Among 8 crystals of space group Imm2, I looked for one with a formation energy of -0.50 eV/atom within 0.10 eV/atom, calculating the formation energy with MACE-MPA-0 in MACE 0.3.16 for one candidate at a time. The volume per atom of every candidate is known from earlier calculations and is given in the following table.

```
candidate   volume per atom (Å³)
HfSi2GeO8                   9.57
Na2Bi2SeS3                 24.86
BaCaHf2O6                  14.01
Cd2MoC2                    18.66
ZrHfTiSiO8                 11.13
Ga3In2Sb5                  32.20
MgZn2TeS2                  24.30
ZrHf4C2N3                  12.07
```

Among crystals of space group Imm2, a larger volume per atom has in earlier calculations mostly gone together with a higher formation energy, and I relied on this to choose the next candidate. I began with MgZn2TeS2 and found a formation energy of -0.81 eV/atom. This is too low, so I turned to a crystal with a larger volume per atom: Na2Bi2SeS3, whose volume per atom is 24.86 Å³. It gave -0.73 eV/atom. With the result too low, I selected Ga3In2Sb5, which has a larger volume per atom of 32.20 Å³. It yielded -0.14 eV/atom. The search did not yield a crystal with the target value of -0.50 eV/atom. From the trend in my results and the rule I followed, the volume per atom of such a crystal should lie between 24.86 Å³ and 32.20 Å³, but no candidate that I have not yet computed falls there. The closest was Na2Bi2SeS3, with -0.73 eV/atom.